This memo tracks a search over 9 crystals of space group R-3m that contain oxygen. Target density of states near the Fermi level: 0.725 states/eV per atom, within 0.010 states/eV per atom. Runs use PBE in CP2K, one crystal at a time. Structures were not relaxed in these runs. They had been relaxed earlier with PBEsol.

Candidates and their known mean atomic mass:

```
candidate  mean atomic mass (u)
Ti2NO                     31.43
Mg3Cu2O5                  28.00
MgFeO2                    28.04
V2O3                      29.98
Hf2CO                     96.25
TaInO2                    81.94
Nb2CO                     53.46
CoPtO2                    71.50
MnAgO2                    48.70
```

Earlier results for crystals of space group R-3m that contain oxygen show that a higher mean atomic mass mostly goes with a lower density of states near the Fermi level. This guides the choice.

1. Start: V2O3, with a density of states near the Fermi level of 0.421 states/eV per atom.
2. The result is below target. We move to a lower mean atomic mass and pick Mg3Cu2O5 (28.00 u). Result: 0.725 states/eV per atom.

This is the crystal that was looked for. The search ends after two runs.